Which strain along [100] under uniaxial stress gives CuAgS (Cmcm) a minimum direct gap of 0.27 eV within 0.02 eV? Runs with MS2 in VASP answer this. Before these calculations, all structures were relaxed with r2SCAN. Runs are possible only at -1.2, 0, +1.2 and +2.4 %.

Starting at 0 %, the result is 0.42 eV. Too high. One run does not show which way to go, so a second run at +2.4 %: 0.69 eV.

By a straight line through the last two runs, the target lies at about -1.3 %. Run at -1.2 %, the nearest available: 0.27 eV. The search is complete after three runs, as this result lies within tolerance.

Each run above, listed in sequence:

| strain (%) | minimum direct gap (eV) |
|---|---|
| 0 | 0.42 |
| 2.4 | 0.69 |
| -1.2 | 0.27 |